Here we search for the pressure that brings the lattice parameter c of GeO2 (rutile) to 2.896 Å, to within 0.002 Å. Each trial is a calculation with PET-OMat-S in UPET. Only 0, 4, 8 and 16 GPa are available as settings for the runs, and any answer must be chosen from among them.

At 0 GPa, the starting point of the search, the result is 2.904 Å. Because the current value is too high, we need to push it the other way. Here a basic physical fact helps: pressure usually shortens the lattice parameters. Following it, we choose 8 GPa and obtain 2.887 Å. Using a straight line through the last two points, we estimate that the target lies at about 3.8 GPa. The run at 4 GPa, the nearest available setting, yields 2.896 Å. The result lies within the tolerance, which means the search is finished. Reaching 2.896 Å took three runs.